### Tuning the lattice parameter b of Al2InN3 (Cmc2_1) by share of Al replaced by Ga

The question here is the share of Al replaced by Ga at which the lattice parameter b of Al2InN3 (Cmc2_1) comes to 5.6365 Å, within 0.0050 Å. It is answered by calculations with PBEsol in the unnamed plane-wave code. Calculations can be done at 0, 25, 50, 75 and 100 % and at no other setting.

Starting at 50 %, the result is 5.6605 Å. With the value too high and the direction unknown after one run, the next run is at 75 %. It yields 5.6877 Å.

The last two runs, joined by a straight line, point to about 28 %. At 25 %, the nearest setting available, the result is 5.6358 Å. This is within the tolerance, and the search ends.